The goal is the biaxial strain in its plane that brings the maximum zone-centre phonon frequency without LO shift of TaS2 (single layer) to 375.20 cm⁻¹, within 0.50 cm⁻¹. We calculate with PBE in the unnamed plane-wave code. The data set contains runs at 0, +1, +2 and +4 % only.

The first run, at 0 %, gives 384.94 cm⁻¹.
A value that is too high at the outermost setting leaves only one direction open. The search therefore tries +2 % next and obtains 379.88 cm⁻¹.
From a linear estimate through the last two points, the target lies near +3.8 %. We take +4 %, the nearest setting, and get 374.96 cm⁻¹.
This lies within the tolerance, so the search stops.

The following table records all runs from this section in the order they ran.

\begin{tabular}{lr}
\hline
strain (\%) & max. phonon at Γ, no LO shift (cm⁻¹) \\
\hline
0 & 384.94 \\
2 & 379.88 \\
4 & 374.96 \\
\hline
\end{tabular}